The aim here is to find the biaxial strain in the (10-10) plane at which Zn2BeS3 (P3m1) has an isotopically pure lattice thermal conductivity at 300 K of 19.82 W/(m K) to within 0.50 W/(m K). We address this with PET-OMat-S+D3(BJ) in UPET. Runs are available at 0, +1, +2 and +3 % and at no other settings.

Beginning at 0 %, we find 23.58 W/(m K).

Because the first run was already at a limit of the range and came out too high, the remaining choices all fall on one side. +1 % was next in line and produced 21.26 W/(m K).

The linear estimate based on the last two runs is about +1.6 %. Running at +2 %, the nearest setting on offer, gives 18.88 W/(m K).

Between +1 % and +2 %, two neighbouring settings, the result passes through 19.82 W/(m K), yet neither run is within the tolerance. We therefore report +2 % as the closest, at 18.88 W/(m K), and note that linear interpolation gives about +1.6 %.